Screening crystals that contain calcium for band gap

The search looks among 13 crystals that contain calcium for one with a band gap of 1.5 eV, within 0.2 eV. Candidates are calculated one by one with HSE06@PBE in GPAW 26.7.0. Before these calculations, all structures had been relaxed with PBEsol.

The mean atomic mass is already known for each candidate:

\begin{tabular}{lr}
\hline
candidate & mean atomic mass (u) \\
\hline
CaGeN2 (I-42d) & 35.2 \\
CaMgO2 (R-3m) & 24.1 \\
CaMgSO (R3m) & 28.1 \\
SrCaZr2O6 (Amm2) & 40.6 \\
SrCa2Ga3Ge3H3 (R3) & 49.8 \\
CaMoO4 (I4\_1/a) & 33.3 \\
CaPbO2 (P-6m2) & 69.8 \\
Ca2BiCl (P3m1) & 81.1 \\
CaCd2As2 (P-3m1) & 82.9 \\
Sr2Ca2Sb2O (Imm2) & 73.6 \\
SrCaZnN2 (Cmcm) & 44.2 \\
CaZrAl2O6 (P4/mmm) & 28.1 \\
BaCaZr2O6 (Amm2) & 45.6 \\
\hline
\end{tabular}

Earlier results for crystals that contain calcium show that those with a higher mean atomic mass mostly have a smaller band gap. This trend guided the choice of candidates. For SrCaZr2O6, the first candidate, the band gap comes out as 5.5 eV. Too high, so the search moves to a higher mean atomic mass. CaCd2As2, with 82.9 u, gives 1.0 eV. A linear estimate from the last two results gives a mean atomic mass of about 78.2 u. Of the remaining candidates, Ca2BiCl (81.1 u) is closest. It yields 1.4 eV. This is the crystal sought. The search took three runs.